Using r2SCAN in VASP, we look for the biaxial strain in the (10-10) plane that brings the volume per atom of Al2PN (P3m1) to 14.66 Å³, within 0.02 Å³. The set of allowed settings is limited to -2.25, -1.5, -0.75 and 0 %.

We start at 0 %. This gives 14.94 Å³. We know that stretching a crystal usually gives it more volume. With the current value too high, this points to -0.75 % as the next setting, which gives 14.80 Å³.

If we draw a straight line through the last two results, it meets the target at roughly -1.50 %. We use the closest setting, -1.5 %, and obtain 14.65 Å³. This meets the tolerance, and the search finishes.